Determination of the biaxial strain in the (001) plane at which In4Ag3 (I4/mmm) attains a specified mean nearest-neighbour distance

This entry determines, by calculations with LDA in VASP, the biaxial strain in the (001) plane that brings the mean nearest-neighbour distance of In4Ag3 (I4/mmm) to 2.9684 Å within 0.0008 Å. The available runs are limited to the settings -3, -1.5, 0, +1.5 and +3 %.

The first calculation, at 0 %, yields 2.9596 Å.

With the value too low and only one run available, the direction is unknown, and a second run at −1.5 % returns 2.9644 Å.

A straight line through the last two runs reaches the target at about −2.8 %. The nearest available setting, −3 %, gives 2.9684 Å.

This falls within the tolerance of the target, so the search ends.